# Which biaxial strain in the (0001) plane gives NbN (WC type) the maximum zone-centre phonon frequency without LO shift we want?

For NbN (WC type), which biaxial strain in the (0001) plane gives a maximum zone-centre phonon frequency without LO shift of 503.93 cm⁻¹, within 1.00 cm⁻¹? I find out by running PET-MAD-S 1.6 calculations in UPET 0.3.1. I can only run the calculations at -1, 0, +1 and +2 %, so the answer must be picked from these settings.

At -1 %, the first result is 525.44 cm⁻¹. Too high on the first run, at a setting that cannot be pushed further: so the remaining candidates all lie on one side. The next run uses +1 % and gives 504.56 cm⁻¹. The result lies within the tolerance, so I am done after two runs.